Goal: the strain along [001] under uniaxial stress that brings the transverse strain of MnCo2Pb (Heusler) to −0.25 %, within 0.05 %. Each run is a calculation with MS-B86bl in VASP. Runs are possible only at the following settings: -1.5, -0.75, +0.75 and +1.5 %.

The first run, at −0.75 %, gives 0.28 %.

So far the result is too high. It is known that a crystal that is stretched in one direction usually shrinks across it. That points to +1.5 % as the next setting, and it gives −0.53 %.

Linearly, the last two runs point to about +0.72 %. The run at +0.75 %, as close as the settings allow, gives −0.27 %.

With this result inside the tolerance, the search is complete after three runs.

The runs described so far are listed below in the order in which they were done.

```
strain (%)	transverse strain (%)
-0.75	0.28
1.5	-0.53
0.75	-0.27
```